# How to tune the band gap of Li2NbSbO6 (R-3) through the strain along [0001] under uniaxial stress

Here we search for the strain along [0001] under uniaxial stress that gives Li2NbSbO6 (R-3) a band gap of 2.286 eV, to within 0.005 eV. The calculations are done with PBE, using SIESTA. Only the following settings are open to us for calculations: -0.75, 0, +0.75 and +1.5 %. Any answer must come from one of these.

The first run, at 0 %, gives 2.257 eV. The value is below the target. With only one result, we do not yet know which direction raises it, so we try +0.75 % next and get 2.221 eV.

A linear estimate from the last two runs puts the target at about -0.60 %. The nearest setting we can use is -0.75 %, which gives 2.287 eV. That result lies within the tolerance, and we can stop here. The search took three runs.